The minimum direct gap of CdO (zinc blende) depends on the thickness of a film with (110) faces. The setting at which it reaches 0.56 eV, within 0.02 eV, is located here by calculations with PBEsol in GPAW 26.7.0. These calculations start from structures that had been relaxed with PBE. The available settings are restricted to 5.5, 7.3, 9.1 and 10.9 Å, and no intermediate values can be computed.

The first run, at 7.3 Å, gives 0.67 eV. Being too high, this value calls for a second run, since the direction of change cannot be inferred from one result. At 5.5 Å the value is 0.85 eV. The last step was in the wrong direction. A run on the opposite side, at 9.1 Å, gives 0.56 eV. This value lies within the tolerance, so no further runs are needed.